One of 11 films that contain gallium with a surface energy of 0.68 J/m², within a tolerance of 0.08 J/m², is sought. The candidates are calculated in turn with r2SCAN, using VASP 6.6.1.

Earlier calculations provide the mean nearest-neighbour distance for every candidate. These values are collected in the following table.

```
candidate          crystal structure    film  mean nearest-neighbour distance (Å)
Ga3In2As4P(11-20)                R3m   4.1 Å                                2.411
Ga2InSbAs2(11-20)               P3m1   8.5 Å                                2.523
MgGaNi2(110)                 Heusler   4.1 Å                                2.466
Al2GaInTe3Se(010)               Immm  14.6 Å                                2.830
LiGaSe2(110)                   I-42d   8.3 Å                                2.389
LuGa3(111)                Cu3Au type   4.8 Å                                2.671
Ga2InAs3(010)                   Imm2   6.2 Å                                2.478
Al2GaN3(11-20)                 P-3m1   8.7 Å                                1.947
Al3Ga2Sb5(11-20)                 R3m   8.7 Å                                2.654
YAl2GaN4(010)                   C2/m   4.6 Å                                2.004
Al2GaAs2P(010)                  Imm2  17.8 Å                                2.392
```

The selection makes use of the observation, from earlier results for films that contain gallium, that a larger mean nearest-neighbour distance is mostly accompanied by a lower surface energy.

The search begins with Al2GaN3(11-20), and its surface energy is found to be 2.91 J/m².

A crystal with a larger mean nearest-neighbour distance is needed because the last value is too high. The choice falls on Al3Ga2Sb5(11-20) (mean nearest-neighbour distance 2.654 Å), which gives 0.61 J/m².

The result lies within the tolerance of the target, so this is the crystal that was looked for, and the search is concluded after two runs.